Using PBE in the unnamed code, we calculate the volume per atom of 11 crystals that contain zinc one after another until one reaches 18.58 Å³ within 0.60 Å³. The table collects the mean atomic mass of the candidates, which we know before starting.

```
candidate,structure,mean atomic mass (u)
Zn3Al5Au4,P-42m,93
MgZn2O3,Imm2,34
ZrZnSeC,P3m1,62
V2ZnCdO7,C2,36
ZnHg5S6,Pm,105
ZnHg2Te3,Imm2,142
ZnBe3Se3S,R3m,45
ZnCuO2,C2/m,40
Zn2CdSe3,P6_3mc,80
Mg3Zn3TeSe3S2,P31m,58
Mn3Zn2Cr3C2,P-4m2,48
```

We rely on earlier results for crystals that contain zinc, in which a higher mean atomic mass mostly accompanies a larger volume per atom, to select among the candidates. Starting with V2ZnCdO7, we find a volume per atom of 13.55 Å³. This is too low, so we turn to a crystal with a higher mean atomic mass: Mg3Zn3TeSe3S2, with 58 u, gives 24.98 Å³. A linear estimate from the last two points suggests a mean atomic mass near 46 u. The closest remaining candidate is ZnBe3Se3S, at 45 u, giving 18.04 Å³. This crystal therefore matches the target of 18.58 Å³, and the search stops after three runs.